We searched for the pressure at which ZrHfCl8 (P2) had a density of 3.97 g/cm³, allowing a deviation of 0.05 g/cm³. All runs used PBE+D3(BJ) in VASP 6.6.1. We could only run calculations at 0, 2, 4 and 8 GPa, so we limited the search to these settings.

As a starting point we chose 0 GPa. The result was 3.35 g/cm³.

We were too low at this stage. Since pressure raises the density, we moved to 4 GPa, on the side that should correct this. That run gave 4.00 g/cm³.

This was within the tolerance, so the search stopped here.

If we interpolated between our runs, exactly 3.97 g/cm³ would come at about 3.82 GPa.